Which thickness of a film with (001) faces brings the surface energy of TiNiSi (Pnma) to 2.467 J/m², give or take 0.020 J/m²? Runs with PBE in SIESTA 5.4.2 settle it. The available runs cover 3.5, 7, 10.5 and 14.1 Å and nothing in between.

A first run at 10.5 Å returns 2.769 J/m². That is too high, and a single run does not show which way to go, so a second run follows at 3.5 Å. It gives 2.464 J/m². This lies close enough to the target to end the search.